The search seeks, among 8 crystals of space group P3, one with a lattice parameter c of 9.0527 Å to within 0.0200 Å, calculating each candidate in turn with HSE06 in the unnamed plane-wave code. The table lists the known mean atomic mass of every candidate.

| candidate | mean atomic mass (u) |
|---|---|
| Ba2ScAl3O8 | 38 |
| Ba2Al3GaO8 | 40 |
| Ba2AlGa3O8 | 46 |
| Ba2Sc3GaO8 | 43 |
| Ba2GaFe3O8 | 46 |
| Ba2Al3InO8 | 43 |
| Ba2Al3FeO8 | 39 |
| Ba2GaIn3O8 | 58 |

Earlier results for crystals of space group P3 show that those with a higher mean atomic mass mostly have a larger lattice parameter c, which guides the choice of candidates.

The first candidate, Ba2Al3GaO8, gives a lattice parameter c of 8.9447 Å. Since the value is too low, Ba2Al3InO8 follows, with its higher mean atomic mass of 43 u. The result is 9.0562 Å. This crystal meets the criterion, and the search concludes after two runs.